The task is to find the strain along [001] under uniaxial stress at which Cu3Ag3Sn2 (Pm) has a mean nearest-neighbour distance of 2.7348 Å. A result within 0.0006 Å counts. We use r2SCAN in VASP. We can only run the calculation at a fixed set of settings. These are -1, 0, +1 and +2 %.

We start at 0 %. The result is 2.7361 Å.

The result lies above the target. One run gives no direction, so we test -1 %. That gives 2.7405 Å.

That step made things worse. We switch to the other side and test +2 %. It returns 2.7305 Å.

Fit a straight line to the last two points. The target falls at roughly +0.7 %. So we run at +1 %, the nearest setting. We get 2.7331 Å.

None of the settings gives a result within the tolerance. The target of 2.7348 Å is bracketed by the neighbours 0 % and +1 %. Of these, 0 % comes closest, with 2.7361 Å. If we join the two results by a straight line, the target sits at about +0.4 %.